# Which of the crystals that contain germanium has the wanted effective electron mass

Which of 8 crystals that contain germanium has an effective electron mass of 0.147 mₑ, within 0.020 mₑ? The effective electron mass is calculated with LDA in GPAW, one candidate at a time. The crystal structures were relaxed beforehand with r2SCAN, a different method from the one used for the values here.

The following table collects the band gap of the candidates from earlier calculations.

```json
[
  {"candidate": "Mg2HfGeO6", "structure": "Cc", "band gap (eV)": 3.14},
  {"candidate": "Si3GeO8", "structure": "P3m1", "band gap (eV)": 4.71},
  {"candidate": "Hf2TiGeO8", "structure": "Cm", "band gap (eV)": 3.01},
  {"candidate": "Ge3Sb2Te3SeS2", "structure": "Cm", "band gap (eV)": 0.35},
  {"candidate": "BaGe2O5", "structure": "P-1", "band gap (eV)": 2.11},
  {"candidate": "Ge3Sb2Te3Se2S", "structure": "Cm", "band gap (eV)": 0.38},
  {"candidate": "Ge3Sb2Te3Se3", "structure": "Cm", "band gap (eV)": 0.40},
  {"candidate": "Ge5Te4S", "structure": "Cm", "band gap (eV)": 0.48}
]
```

Earlier data on crystals that contain germanium show a tendency that helps here. Those with a larger band gap mostly also have a larger effective electron mass, and the next candidate is chosen accordingly.

The first calculation, for Hf2TiGeO8, gives an effective electron mass of 5.085 mₑ. The value is too high. A smaller band gap should help, so Ge3Sb2Te3SeS2 (0.35 eV) is next. Its result is 0.161 mₑ. The search ends with this crystal, after two runs.